This search covers 16 crystals that contain arsenic. The target is a Young's modulus of 69.95 GPa, within 2.00 GPa. We run SevenNet-0 in SevenNet for one candidate at a time. Here is the mean nearest-neighbour distance for each candidate, taken from earlier calculations.

| candidate | mean nearest-neighbour distance (Å) |
|---|---|
| Mn2Cu2SbAs (P2_1/m) | 2.5218 |
| Rb2MoAsP (Immm) | 2.7612 |
| NaMnFeAs2 (Cmme) | 2.5170 |
| CoNiAsP (P-3m1) | 2.3234 |
| Ga5InAs6 (R3) | 2.5054 |
| Al2GaBAs3N (Amm2) | 2.0217 |
| InAg5AsO6 (P312) | 2.0819 |
| Mg3AsP (Cmme) | 2.6312 |
| Zn2SnPbAs4 (Ama2) | 2.5558 |
| Al5InSbAs4P (Cm) | 2.4676 |
| GaB3Sb2As2 (P3m1) | 2.1781 |
| Ga2AsP (P-4m2) | 2.4158 |
| AlInAsP (Pmn2_1) | 2.4684 |
| Al6SbAs4P (Cm) | 2.4509 |
| AlIn2SbAs2 (Imm2) | 2.6305 |
| In2SbAs (P-4m2) | 2.7482 |

For crystals that contain arsenic, earlier results show that a larger mean nearest-neighbour distance mostly goes with a lower Young's modulus. We use this to pick the next candidate.

First we calculate NaMnFeAs2. Its Young's modulus is 36.49 GPa.

This is too low. So we pick a crystal with a smaller mean nearest-neighbour distance: GaB3Sb2As2, with 2.1781 Å. It gives 92.78 GPa.

A straight line through the last two results puts the target at a mean nearest-neighbour distance of about 2.3156 Å. Of the crystals left, CoNiAsP comes nearest, with 2.3234 Å. It gives 88.61 GPa.

The result is too high. Next comes a crystal with a larger mean nearest-neighbour distance. We take Ga5InAs6 (2.5054 Å) and get 63.62 GPa.

From the last two points, a straight line suggests a mean nearest-neighbour distance near 2.4593 Å. We take Al5InSbAs4P, which has 2.4676 Å. The result is 69.75 GPa.

This matches the target of 69.95 GPa. The search ends here.